Lu2ScInN4 (I-4m2): setting the volume per atom by means of the biaxial strain in the (110) plane

The question is at which biaxial strain in the (110) plane the volume per atom of Lu2ScInN4 (I-4m2) reaches 12.281 Å³, within 0.020 Å³. Calculations with PBEsol in VASP provide the answer. Calculations are available only at -2.25, -1.5, -0.75 and 0 %, so the search is confined to these settings.

The value obtained at 0 %, the starting point, is 12.561 Å³. Because stretching a crystal usually gives it more volume, a result that is too high points to the side of the range where −0.75 % lies, and the run at that setting gave 12.427 Å³. From the last two runs, a linear estimate puts the target at roughly −1.57 %. The closest setting that can be used is −1.5 %, where the value is 12.295 Å³. This is close enough to the target of 12.281 Å³, and the search ended after three runs.

The runs described above are listed in the following table in the order in which they were carried out.

```
strain (%)  volume per atom (Å³)
0                         12.561
−0.75                     12.427
−1.5                      12.295
```